## Locating the biaxial strain in the (111) plane at which MgZn3S4 (P-43m) attains a target mean nearest-neighbour distance

This search seeks the biaxial strain in the (111) plane for which MgZn3S4 (P-43m) has a mean nearest-neighbour distance of 2.3562 Å, with a tolerance of 0.0010 Å. Each run is a PBE calculation performed in GPAW 26.7.0. Within this study, a crystal can be evaluated at -1.5, -1, -0.5 and 0 % only.

A first calculation is made at 0 % and returns 2.3754 Å. So far the value is too high. It is known that stretching a crystal usually moves its atoms apart. The search therefore moves to -1 %, and the result is 2.3623 Å. A straight line through the last two results reaches the target at about -1.47 %. The nearest available setting, -1.5 %, gives 2.3560 Å. This is within the tolerance around the target, and no further runs are needed. The search required three runs in total.